Which of the 12 films with (0001) faces that contain aluminium has a work function of 4.00 eV, to within 0.04 eV? The work function is calculated for one candidate at a time with PBE in VASP 6.6.1. The candidates and their mean nearest-neighbour distance, as found in earlier calculations, are as follows.

| candidate | crystal structure | film | mean nearest-neighbour distance (Å) |
|---|---|---|---|
| Al3Ge2(0001) | – | 12 Å, Ge at the surface | 2.8403 |
| Al2Tl3(0001) | – | 14 Å, Al at the surface | 3.1659 |
| AlCu4(0001) | R-3m | 10.4 Å | 2.5605 |
| GaAlP2(0001) | – | 13 Å, Al at the surface | 2.3463 |
| Al3Fe2(0001) | – | 12 Å, Fe at the surface | 2.6024 |
| AlCo2Si2(0001) | P-3m1 | 18.5 Å | 2.3067 |
| Al(0001) | hcp | 9.4 Å | 2.8566 |
| VAlBi(0001) | P3_112 | 4.8 Å | 2.5619 |
| Mn3Al3Ir2(0001) | – | 8 Å, Al at the surface | 2.4842 |
| Al3In2(0001) | – | 12 Å, In at the surface | 2.8403 |
| AlAg(0001) | R-3m | 9.0 Å | 2.7859 |
| Y2Al9In(0001) | – | 8 Å, Y at the surface | 2.8788 |

Among films with (0001) faces that contain aluminium, a larger mean nearest-neighbour distance has mostly gone with a smaller work function in earlier results. The search uses this to decide which candidate to try. The first candidate is AlCu4(0001), with a calculated work function of 4.76 eV. Since the value is too high, Y2Al9In(0001) is tried next because of its larger mean nearest-neighbour distance of 2.8788 Å. Its result is 3.50 eV. A linear estimate from the last two results suggests a mean nearest-neighbour distance of roughly 2.7525 Å. The nearest remaining candidate is AlAg(0001), at 2.7859 Å, which yields 4.60 eV. As the value exceeds the target, a crystal with a larger mean nearest-neighbour distance is chosen next. This is Al(0001), at 2.8566 Å, and the result is 4.03 eV. That matches the target within the tolerance, and the search stops.